Calculations with PBE in VASP were used to find the biaxial strain in the (001) plane at which MnGa (P4/mmm) attains a density of 7.68 g/cm³, within 0.01 g/cm³. Calculations can be performed only at the following settings: 0, +0.5, +1 and +1.5 %.

The search was begun at 0 %, where 7.72 g/cm³ was obtained. Because stretching a crystal usually lowers its density, a value that is too high indicates on which side the next setting should lie. Accordingly, +1 % was tried, with a result of 7.64 g/cm³.

A straight line through the last two runs reaches the target at about +0.50 %. The nearest available setting, +0.5 %, gave 7.68 g/cm³. The value agrees with the target of 7.68 g/cm³ within the tolerance, and the search was therefore stopped after three runs.